We determine the pressure at which the density of states near the Fermi level of MoPI (P-6m2) reaches 0.752 states/eV per atom within 0.007 states/eV per atom, using rev-vdW-DF2 calculations in Quantum ESPRESSO. Calculations are available only at the following settings: 0, 1, 2 and 4 GPa.

The search starts at 0 GPa, giving 0.839 states/eV per atom.

An extreme setting was tried first. Its result was too high, which leaves only the settings on one side of it. Of these, 2 GPa is run next and gives 0.754 states/eV per atom. This agrees with the target within the tolerance. The search ends after two runs.